**The strain along [0001] under uniaxial stress that gives MoSeS (P-6m2) a chosen volume per atom**

The volume per atom of MoSeS (P-6m2) should come to 18.23 Å³, within 0.02 Å³. The strain along [0001] under uniaxial stress that achieves this is sought with LDA in SIESTA 5.4.2. At -1, -0.5, 0, +0.5 and +1 % a run is possible, and at no other setting.

Starting at −0.5 % yields 18.08 Å³. So far the result is too low, and stretching a crystal usually gives it more volume. That points to +0.5 %, which gives 18.24 Å³.

Here the search ends, since the result is within the tolerance. For exactly 18.23 Å³, interpolation between runs gives about +0.438 %.